The question addressed here is at which strain along [0001] under uniaxial stress the density of ZnGeN2 (R3m) reaches 6.152 g/cm³, within 0.007 g/cm³, and calculations with UPET at the PET-OMAD-S+D3(BJ) level are used to answer it. Because runs can be performed only at -2, -1, 0, +1 and +2 %, the discussion that follows is confined to these settings.

A calculation at 0 % provides the starting value of 6.114 g/cm³. The result so far was too low, and since stretching a crystal usually lowers its density, the next run used -2 %, which gave 6.182 g/cm³. Drawing a straight line through the last two points suggests roughly -1.1 %, so the run is made at the nearest setting, -1 %, which yields 6.149 g/cm³. This lies within the tolerance, and the search ended there.